**Target lattice parameter b of Co2NiRuSi8 (Cm) via control of pressure**

Objective: find the pressure at which the lattice parameter b of Co2NiRuSi8 (Cm) reaches 3.7511 Å within 0.0040 Å. Each run is an r2SCAN calculation in VASP. Runs are available only at the following settings: 0, 4, 8 and 12 GPa.

At 0 GPa, the calculated value is 3.7796 Å. Because pressure usually shortens the lattice parameters, and the value obtained so far is too high, the search moves to 8 GPa. This run gives 3.7280 Å. A straight line through the last two runs reaches the target at about 4.4 GPa. The nearest available setting is 4 GPa, which gives 3.7524 Å. The tolerance is met. No further runs are made.